We want to find the biaxial strain in the (100) plane at which Ti3VO8 (Cmmm) has an in-plane stress of −16.66 GPa, give or take 1.00 GPa. To do so, we run calculations with PBEsol in VASP. Only the following settings can be computed: -2.4, -1.2, +1.2 and +2.4 %.

We begin at +1.2 %, which gives 6.81 GPa. The value so far is too high. Since more stretching needs more tensile stress, the next setting to try is −1.2 %, on the side this points to. It gives −7.72 GPa. A linear estimate from the last two runs puts the target near −2.7 %. The nearest setting we can use is −2.4 %, and it yields −16.40 GPa. The target of −16.66 GPa has now been reached closely enough, and the search finishes after three runs.